**Locating the biaxial strain in the (010) plane that yields a desired in-plane stress for W3MoSe2S6 (Imm2)**

Using SIESTA with LDA, we search for the biaxial strain in the (010) plane that brings the in-plane stress of W3MoSe2S6 (Imm2) to -3.284 GPa within 0.600 GPa. The accessible settings are restricted to -2, -1, +1 and +2 %.

A first calculation at +2 % returns 5.528 GPa. The value obtained so far is too high. It is known that more stretching needs more tensile stress, so the search moves to -1 % and obtains -3.047 GPa. This lies within the tolerance, and the search ends after two runs.